This search aimed to find the pressure that brings the density of YTaO4 (P-4m2) to 8.54 g/cm³, within 0.03 g/cm³. All runs used PBE in ABINIT 10.8.3. Runs were only possible at 0, 4, 8, 12 and 16 GPa.

A first run was made at 0 GPa and gave 7.94 g/cm³. Because pressure raises the density and the last result was too low, the next setting followed directly: 4 GPa. Its run gave 8.12 g/cm³. From a linear estimate through the last two runs, the target lay at about 13.3 GPa. We ran the nearest available setting, 12 GPa, and got 8.45 g/cm³. The last two runs, joined by a straight line, pointed to about 14.2 GPa. The next run was at 16 GPa, the nearest available setting, and gave 8.60 g/cm³. Neither 12 GPa nor 16 GPa gave a result within the tolerance, although 8.54 g/cm³ lay between their results and no setting exists between them. The nearer one was 16 GPa, at 8.60 g/cm³. Interpolating linearly gave roughly 14.4 GPa for the target.